**Search among crystals of space group C2 for a target Debye temperature**

Which of 11 crystals of space group C2 has a Debye temperature of 448.6 K, within 10.0 K, is determined with PET-OMAD-S in UPET, the Debye temperature being calculated for one candidate at a time.

Values of the volume per atom, obtained in earlier calculations, are given for each candidate in the following table.

| candidate | volume per atom (Å³) |
|---|---|
| AlIn4As3P2 | 25.872 |
| TeSe5 | 25.298 |
| Ta3NbN4 | 10.662 |
| MgZnSi2Sb2As2 | 25.265 |
| TaNb3N4 | 10.674 |
| Zn2Sn2SbP3 | 24.131 |
| Si8Ge2SnC | 19.360 |
| Si5Ge6Pb | 22.584 |
| Li2Al2TeSe3 | 24.401 |
| Li2Al2Te3Se | 27.674 |
| Al2GaIn2Sb4As | 29.728 |

Among crystals of space group C2, a lower Debye temperature is mostly seen where the volume per atom is larger, according to earlier results. This guides the selection.

For Li2Al2Te3Se, taken first, the Debye temperature is found to be 200.9 K. This is too low, so a crystal with a smaller volume per atom is taken next: Si8Ge2SnC, with 19.360 Å³. It gives 454.2 K. This crystal is therefore the one sought, and the search is ended.